The question addressed here is what biaxial strain in the (0001) plane gives Zn3CdO4 (P3m1) a density of 6.119 g/cm³, to within 0.009 g/cm³. Each step is a calculation with PBEsol, carried out in VASP. The available settings are limited to -1.5, -0.75, 0, +0.75 and +1.5 %.

The first run, at 0 %, gives 6.018 g/cm³.
The value so far is too low. Since stretching a crystal usually lowers its density, the next run used -0.75 %, which gave 6.066 g/cm³.
A straight line through the last two runs reaches the target at about -1.58 %. The nearest available setting is -1.5 %, which gives 6.117 g/cm³.
The result falls within the tolerance, which completes the search.

Below is a complete list of the runs described in this section, in chronological order.

| strain (%) | density (g/cm³) |
|---|---|
| 0 | 6.018 |
| -0.75 | 6.066 |
| -1.5 | 6.117 |